SrC2 (I4/mmm): electron affinity against thickness of a film with (110) faces

At which thickness of a film with (110) faces does the electron affinity of SrC2 (I4/mmm) come to 3.069 eV? The answer is found by calculations with PBEsol in Quantum ESPRESSO. A deviation of up to 0.010 eV is accepted. r2SCAN was used for an earlier relaxation of the crystal structures. Runs are possible only at the following settings: 5.8, 8.7, 11.6 and 14.6 Å.

Run one uses 11.6 Å. It yields 3.032 eV. Since the value is too low, the setting has to change. Which way to change it is unknown after one run. The run at 8.7 Å gives 2.943 eV. The last step increased the distance to the target. The next setting, 14.6 Å, lies on the other side. The calculation gives 3.070 eV. The result matches the target of 3.069 eV within the tolerance. No further runs are needed.